Objective: the biaxial strain in the (001) plane at which PbSe (rock salt) has a strain normal to the plane of 0.154 %, to within 0.030 %. Method: PBE as implemented in CP2K 2026.2. Calculations are available only at the following settings: -1.6, -0.8, +0.8 and +1.6 %.

The first run, at +0.8 %, gives −0.163 %.
The current value is too low. Since a crystal that is stretched in a plane usually gets thinner across it, the next run uses −0.8 % and gives 0.164 %.
As this is within tolerance of the target value, no further runs are needed.
Interpolation between runs gives exactly 0.154 % at about −0.751 %.